At what thickness of a film with (0001) faces does the electron affinity of Sr3AlN3 (P6_3/m) come to 2.868 eV, within 0.020 eV? To find out, calculations were run with PBEsol in VASP. Calculations are available only at the settings 5.3, 8, 10.7 and 13.3 Å.

At 5.3 Å, the first calculation yields 2.523 eV. The result of the first run, made at an end of the range, is too low. Only settings on one side are left, and 10.7 Å comes next, giving 2.811 eV. The last step went in the right direction but not far enough, so the next run is made further on, at 13.3 Å. It gives 2.872 eV. That result is within the tolerance, and the search is complete after three runs.